We seek the pressure at which SrPbBr4 (P4/nmm) attains a density of 6.182 g/cm³ to within 0.070 g/cm³, determining it through r2SCAN+D3(BJ) calculations in VASP 6.6.1. Only the settings 0, 2, 4 and 8 GPa are accessible to the calculations, which restricts the comparison to these points.

Starting at 0 GPa, one obtains 5.325 g/cm³.

The result so far was too low, and since pressure raises the density, the next run used 4 GPa, which gave 6.139 g/cm³.

This lies within the tolerance, and the search ended there.